### A chosen volume per atom for BiSbS3 (R3m), reached by varying the share of S replaced by Se

The question is at what share of S replaced by Se the volume per atom of BiSbS3 (R3m) equals 27.4 Å³, give or take 0.1 Å³. Each run is a PET-OMat-S+D3(BJ) calculation in UPET. Calculations can be done at 0, 33.3, 66.7 and 100 % and at no other setting.

We start at 66.7 % and get 26.5 Å³. That is too low. One run alone does not tell which way to go, so the next is at 100 %. It gives 27.4 Å³. That matches 27.4 Å³ within the tolerance, so no more runs are needed.